Which biaxial strain in the (001) plane puts the mean nearest-neighbour distance of Hf2CN (P4/mmm) at 2.219 Å, within 0.003 Å? Calculations with PBEsol in VASP settle it. Runs are only available at -2.4, -1.6, -0.8 and 0 %.

A first run at 0 % gives 2.273 Å. Stretching a crystal usually moves its atoms apart. With the current value too high, that points to -1.6 %, and the run there gives 2.238 Å. The last two runs, joined by a straight line, put the target near -2.47 %. The closest available, -2.4 %, gives 2.220 Å. This is within the tolerance, and the search is done.